The question is which of 10 crystals of three elements reaches an effective hole mass of 2.246 mₑ, within 0.070 mₑ. We answer it by calculating one candidate after the other with PBE in CP2K 2026.2. The atomic positions and cell shapes come from an earlier relaxation with r2SCAN. We start from values of band gap that were already calculated for every candidate:

| candidate | structure | band gap (eV) |
|---|---|---|
| Cu3AgO2 | Cmce | 0.53 |
| SnSiO3 | P2/c | 2.49 |
| Zr3HfS8 | Amm2 | 0.85 |
| MgZnO2 | R-3m | 2.22 |
| CsCu2I3 | Cmcm | 2.04 |
| Nb2Pb4O9 | P-3m1 | 2.30 |
| ZnGeO2 | R-3m | 0.45 |
| TaNbO5 | P1 | 2.68 |
| TaAgN2 | R-3m | 0.95 |
| K3VO4 | I-42m | 3.77 |

Earlier results for crystals of three elements show that those with a larger band gap mostly have a larger effective hole mass. We use this to guide the choice.

1. Our first candidate, Cu3AgO2, has an effective hole mass of 0.469 mₑ.
2. The result is below the target. We therefore try MgZnO2, with a larger band gap of 2.22 eV, and obtain 1.168 mₑ.
3. Too low, then, and so the next candidate should have a larger band gap. We take TaNbO5 (2.68 eV) and find 1.993 mₑ.
4. This is too low, so we turn to a crystal with a larger band gap: K3VO4, whose band gap is 3.77 eV. It gives 5.718 mₑ.

With four runs completed, the search has found nothing, and it is worth seeing why it stops. The rule guiding the search, applied to the results so far, calls for a band gap between 2.68 eV and 3.77 eV when aiming at 2.246 mₑ. No untried candidate falls between those values. The closest we came was 1.993 mₑ, for TaNbO5.